The thickness of a film with (100) faces that gives TiO2 (P4_2/mnm) a chosen ionisation energy

Runs with PBE in CP2K determine the thickness of a film with (100) faces at which TiO2 (P4_2/mnm) has an ionisation energy of 7.73 eV, within 0.01 eV. Runs are possible at 7, 9.3, 11.6 and 13.9 Å only.

The initial setting is 7 Å, and the result is 7.80 eV. The first result, from a setting at the end of the range, lies above the target. The remaining settings all lie on one side, and the search picks 11.6 Å from them. This run returns 7.66 eV.

Since the results at 7 Å and 11.6 Å bracket the target, the search continues at 9.3 Å, between the two. This gives 7.73 eV. This lies within the tolerance, so the search stops here.